We sought the biaxial strain in the (001) plane at which the band gap of AlInAs2 (P-4m2) reaches 0.440 eV, within 0.005 eV, using PBE calculations in ABINIT. Within this study, runs can be made at -1, 0, +1 and +2 % and at no other setting.

Our initial setting of 0 % gives 0.469 eV.

The value exceeds the target, and with a single run the direction is unknown. At +2 %, a second calculation gives 0.404 eV.

Linear estimation from the last two results places the target near +0.9 %, so we ran +1 %, which yields 0.439 eV.

No further settings were tried, as this value falls within the tolerance. The search thus required three runs.

For completeness, the table below gives every run described above in chronological order.

```
strain (%)	band gap (eV)
0	0.469
2	0.404
1	0.439
```